The task is to find the biaxial strain in the (0001) plane at which YbMg2Sb2 (P-3m1) has a band gap of 1.08 eV, to within 0.02 eV. I use HSE06 in VASP 6.6.1 for the runs. The geometries come from a prior relaxation carried out with PBEsol. Runs are possible at -1.5, -0.75, 0, +0.75 and +1.5 %, and at no settings outside this list.

The first run, at 0 %, gives 1.16 eV. The value is above the target. With a single run I cannot tell which direction lowers it, so I try +0.75 % next and get 1.08 eV. This result is close enough to the target of 1.08 eV, and I end the search after two runs.